Using PBEsol in Quantum ESPRESSO, runs at several settings of strain along [001] under uniaxial stress are made until the volume per atom of PbTiO3 (P4mm) lies within 0.02 Å³ of 12.48 Å³. Results can be obtained for -4.5, -3, -1.5 and 0 %, and for no other settings.

Starting at -1.5 %, the result is 12.60 Å³. So far the result is too high, and stretching a crystal usually gives it more volume. This points to -4.5 % as the next setting. It gives 12.37 Å³. By a linear estimate from the last two runs, the target lies near -3.1 %. The closest setting available, -3 %, gives 12.48 Å³. This is within the tolerance, so the search ends here.